At which share of P replaced by Sb does the mean nearest-neighbour distance of InP (zinc blende) reach 2.5474 Å, within 0.0100 Å? This is answered with PBEsol calculations in GPAW 26.7.0. Runs are available only at 0, 25, 50, 75 and 100 %.

The search begins at 25 %, with a result of 2.5913 Å. The value is too high, and one run does not show the direction. A second run at 50 % gives 2.6352 Å. By a linear estimate the target lies at about 0 %. The next run is at the nearest available setting, 0 %: 2.5415 Å. This meets the target of 2.5474 Å within tolerance, so no further runs are needed.